Target: a minimum direct gap of 0.783 eV ± 0.020 eV for Zr2Fe2AsI (R3m). Setting varied: pressure. Method: PBEsol, run in VASP. The geometries come from a prior relaxation with PBE. The accessible settings are limited to 0, 2.5, 5 and 10 GPa.

A first run at 0 GPa yields 0.540 eV.

An extreme setting was tried first, and its value is too low. The search therefore moves to the remaining side, starting with 5 GPa, which yields 0.788 eV.

The target 0.783 eV is met within the tolerance, and the search ends.